Among 13 crystals that contain selenium, one with a minimum direct gap of 1.486 eV, within 0.050 eV, was sought. Candidates were calculated one after another with HSE06, using VASP. The calculations used structures previously relaxed with r2SCAN+D3(BJ).

The following table gives the known mean atomic mass of each candidate.

| candidate | structure | mean atomic mass (u) |
|---|---|---|
| Ga2In2TeSe3 | P3m1 | 91.70 |
| In2TeSe | P-6m2 | 109.05 |
| WSe3 | P4/ncc | 105.19 |
| InSe | P6_3/mmc | 96.90 |
| ZnHgSe2 | P-3m1 | 105.98 |
| GaInTeSe | R3m | 97.78 |
| NaNbSe2O7 | Cmcm | 35.08 |
| SnSe2 | CdI2 type | 92.22 |
| W2Mo2Se3S5 | P3m1 | 79.73 |
| Mo4Te3SeS4 | Pm | 81.15 |
| Ga2TeSe | P-6m2 | 86.50 |
| Sb2TeSeS | R3m | 96.43 |
| Bi3SbTe3Se3 | Cm | 136.84 |

For crystals that contain selenium, earlier results indicated that the minimum direct gap was mostly smaller where the mean atomic mass was higher. This rule guided the search.

First, Ga2In2TeSe3 was taken, giving a minimum direct gap of 0.643 eV. The value lay below the target, so Mo4Te3SeS4, with a lower mean atomic mass (81.15 u), followed. It gave 1.515 eV. This was the crystal sought, and the search ended after two runs.